## Tuning the minimum direct gap of CaMg2Bi2 (P-3m1) through the pressure

This search looks for the pressure that gives CaMg2Bi2 (P-3m1) a minimum direct gap of 0.79 eV, within 0.02 eV. Each run is a calculation with LDA in GPAW 26.7.0. Runs were possible at a fixed set of values, namely 0, 1, 2 and 4 GPa.

The search begins at 0 GPa, which gives 0.69 eV. The first run sat at one end of the range of settings, and its result came out too low. That leaves settings on one side only. The next run, at 1 GPa, gives 0.78 eV. This meets the target closely enough, and the search ends.